Target: a maximum zone-centre phonon frequency without LO shift of 337.4 cm⁻¹ for AlIr (CsCl type), with a tolerance of 2.0 cm⁻¹. The setting to vary is the pressure, and the calculations use vdW-DF-cx in SIESTA. The settings available for the runs are 0, 4, 8, 12 and 16 GPa, and no others.

At 0 GPa, the first result is 299.3 cm⁻¹. The value from the first run, made at the extreme setting, is too low. With only one direction left, we take 8 GPa next. The result is 311.8 cm⁻¹.

We keep going in the same direction, to 16 GPa, since the last step did not go far enough. The result is 336.7 cm⁻¹. This meets the target of 337.4 cm⁻¹ within the tolerance. The search is complete.

Here is every run from the steps above, listed in the order we made them.

```
pressure (GPa)  max. phonon at Γ, no LO shift (cm⁻¹)
0                                              299.3
8                                              311.8
16                                             336.7
```